The task is to find, among 13 crystals of space group R-3m, a crystal with an isotopically pure lattice thermal conductivity at 300 K of 11.1 W/(m K), within 0.4 W/(m K). The isotopically pure lattice thermal conductivity at 300 K is computed for one candidate after another, using PET-OMAD-S in UPET. Earlier calculations give the transverse speed of sound of each candidate. The table below lists these values.

| candidate | transverse speed of sound (km/s) |
|---|---|
| LiCoO2 | 4.2 |
| KLaS2 | 2.3 |
| ScAl2GaN4 | 5.7 |
| ScGaN2 | 4.1 |
| NaInSe2 | 2.1 |
| RbLuS2 | 2.1 |
| RbLuTe2 | 1.6 |
| NaInS2 | 2.7 |
| CsYSe2 | 2.2 |
| NaTlO2 | 2.2 |
| KYS2 | 3.0 |
| CsScSe2 | 2.3 |
| CsLaSe2 | 1.7 |

We can use a trend found in earlier results for crystals of space group R-3m. In these crystals, the isotopically pure lattice thermal conductivity at 300 K is mostly higher where the transverse speed of sound is higher. That guides our choice.

We start with KLaS2. The calculation gives 1.8 W/(m K).

Too low. Next comes LiCoO2, with a higher transverse speed of sound of 4.2 km/s. It yields 28.7 W/(m K).

A straight line through the last two results puts the target at a transverse speed of sound of about 3.0 km/s. Of the remaining crystals, KYS2 comes nearest, with 3.0 km/s. It gives 4.7 W/(m K).

This is too low. So we choose a crystal with a higher transverse speed of sound: ScGaN2, with 4.1 km/s. It gives 11.0 W/(m K).

That is close enough to 11.1 W/(m K). This crystal is our answer.